Target: a volume per atom of 16.642 Å³ for Ga2AsN (P3m1), within 0.020 Å³. Variable: biaxial strain in the (10-10) plane. Method: PET-OMAD-S in UPET 0.3.1. The available settings are limited to -1, -0.5, 0, +0.5 and +1 %.

First run, at -0.5 %: 16.584 Å³. The result so far is too low, and stretching a crystal usually gives it more volume. This points to +0.5 %, which gives 16.719 Å³. A straight line through the last two runs reaches the target at about -0.07 %. The nearest available setting, 0 %, gives 16.644 Å³. The target was 16.642 Å³. This result is within tolerance, and the search stops here.